Among 13 crystals of four elements, which one has a density of states near the Fermi level of 0.16 states/eV per atom? The tolerance is 0.02 states/eV per atom. Candidates are calculated one after another with LDA in Quantum ESPRESSO 7.5. Before these calculations, all structures had been relaxed with r2SCAN+D3(BJ).

The table below lists the mean atomic mass of each candidate, which is already known.

| candidate | mean atomic mass (u) |
|---|---|
| Ga2CdSiO6 (P-6m2) | 37.59 |
| ZnGa2GeO6 (P-6m2) | 37.34 |
| TiMoSe2S2 (P3m1) | 60.98 |
| Ga2CuSiO6 (P-6m2) | 32.71 |
| ReWSe2S2 (P-6m2) | 98.69 |
| ZrHfSnTe6 (P3m1) | 128.22 |
| NbPtTe2Se2 (Pm) | 116.85 |
| GaAuIN (R3m) | 101.90 |
| ZrReTe2S2 (P-6m2) | 99.46 |
| TiWTe2Se2 (P-6m2) | 107.47 |
| TiSnSe3S (Pm) | 72.59 |
| HfZnGa2O6 (P-6m2) | 47.93 |
| HfWTe2Se2 (P-6m2) | 129.25 |

The choice of candidates follows a trend seen in earlier results for crystals of four elements. In these, a higher mean atomic mass usually comes with a higher density of states near the Fermi level. The calculation for GaAuIN comes first. It yields 0.32 states/eV per atom. The value is above the target. The next candidate needs a lower mean atomic mass. TiMoSe2S2 has 60.98 u and gives 0.29 states/eV per atom. The target is lower than this result. A candidate with a lower mean atomic mass is therefore chosen. Ga2CdSiO6, at 37.59 u, gives 0.07 states/eV per atom. A straight line through the last two results puts the target at a mean atomic mass of about 47.16 u. Of the crystals left, HfZnGa2O6 comes nearest with 47.93 u, and it gives 0.11 states/eV per atom. The search does not find the wanted crystal. Its mean atomic mass is expected between 47.93 u and 60.98 u, according to the results and the guiding rule. No untried candidate has a mean atomic mass in that interval. The best result so far belongs to HfZnGa2O6, with 0.11 states/eV per atom. This conclusion rests on four runs in total.